Searching crystals that contain tin for a target transverse speed of sound

Among 14 crystals that contain tin, the aim is to find one whose transverse speed of sound equals 2.26 km/s to within 0.10 km/s. Candidates are calculated one after another with r2SCAN in the unnamed code.

The following table reports the mean nearest-neighbour distance of each candidate from earlier calculations.

| candidate | structure | mean nearest-neighbour distance (Å) |
|---|---|---|
| SiGe2Sn3N8 | Cm | 1.96 |
| ZnCuAgSnS4 | I-4 | 2.35 |
| CeSnO4 | R-3m | 2.23 |
| ZnAg2SnS4 | I-42m | 2.41 |
| InAu2Sn | P-6m2 | 2.83 |
| Si4SnC5 | P3m1 | 1.90 |
| Cu2ZnSnS4 | I-42m | 2.32 |
| Ge3Sn3N8 | Imm2 | 1.99 |
| Si3Sn3N8 | Imm2 | 1.90 |
| Ba2TiSnO6 | Fm-3m | 2.17 |
| BaSnO3 | cubic perovskite | 2.24 |
| Si2GeSn3N8 | Cm | 1.91 |
| AuSn | NiAs type | 2.84 |
| PtSn | NiAs type | 2.75 |

Within crystals that contain tin, earlier results link a larger mean nearest-neighbour distance to a smaller value of transverse speed of sound in most cases. The candidates are chosen accordingly.

The search starts with Ba2TiSnO6, whose transverse speed of sound comes out as 4.03 km/s. Too high a value calls for a larger mean nearest-neighbour distance, so PtSn (2.75 Å) follows. It gives 1.95 km/s. Because the result is too low, ZnAg2SnS4 is calculated next. Its mean nearest-neighbour distance of 2.41 Å is smaller, and it yields 1.94 km/s. Contrary to the rule of thumb, ZnAg2SnS4 lies further from the target than the previous candidate. Other factors besides the mean nearest-neighbour distance evidently matter, and the search goes on. Because the result is too low, Cu2ZnSnS4 is calculated next. Its mean nearest-neighbour distance of 2.32 Å is smaller, and it yields 2.63 km/s. A straight line through the last two results places the target at a mean nearest-neighbour distance of about 2.37 Å. Of the remaining candidates, ZnCuAgSnS4 comes closest with 2.35 Å, and it gives 2.25 km/s. The crystal therefore meets the requirement, and no further candidate is examined.